# Searching crystals that contain zinc for a target band gap

This search covers 16 crystals that contain zinc. The goal is a band gap of 3.03 eV, within 0.10 eV. Each candidate is calculated in turn with r2SCAN in VASP. The crystal structures were relaxed with PBEsol before these calculations.

Each candidate has a known mean atomic mass. These values are listed here.

| candidate | structure | mean atomic mass (u) |
|---|---|---|
| ZnHgSe2 | P3m1 | 106.0 |
| ZnPb2N2 | I4/mmm | 101.6 |
| ZnHgS2 | P2 | 82.5 |
| MgZnGe2O6 | C2/c | 33.1 |
| Mg3Zn2O5 | Immm | 28.4 |
| ZnAl2O4 | I4/mmm | 26.2 |
| Zn2PI | R-3m | 72.2 |
| Zn3CdS4 | P3m1 | 54.6 |
| ZnSnO2 | P2_1/m | 54.0 |
| ZnFe2Co4Si | R-3m | 55.1 |
| Zr6ZnPt | Pm-3 | 101.0 |
| Zn2BiSbN4 | I-4m2 | 64.7 |
| MgZn2HgO4 | Pm | 52.5 |
| LiZnPSe4 | I-4 | 59.9 |
| CaZn2SbAs | P3m1 | 73.5 |
| Mg3Zn2CdO6 | P1 | 34.3 |

Candidates are chosen with one trend in mind. In earlier results for crystals that contain zinc, those with a higher mean atomic mass mostly show a smaller band gap. The search starts with ZnHgS2. The result is 0.77 eV. The result is below the target. The next candidate should have a lower mean atomic mass. That is MgZnGe2O6, at 33.1 u, which gives 3.12 eV. This crystal reaches 3.03 eV within the tolerance. The search stops here.